Suppose we need the band gap of ZnCdPb6Se8 (P2/m) to be 0.814 eV, within 0.030 eV. We find the biaxial strain in the (001) plane that achieves this by calculating with RPBE in SIESTA at one setting after another. The structures themselves come from an earlier relaxation with PBE, not from the method used for the properties. Runs were not possible at arbitrary settings. We could use -3, -1.5, 0, +1.5 and +3 % and no others.

The first run, at 0 %, gives 0.621 eV. The value is below the target. With only one point we cannot yet say in which direction to move, so we try +1.5 % next and get 0.724 eV. Drawing a straight line through the last two results, we expect the target near +2.8 %. We take the closest setting we can, +3 %, and get 0.818 eV. This meets the target within the tolerance, and the search stops here. All together, three runs were made.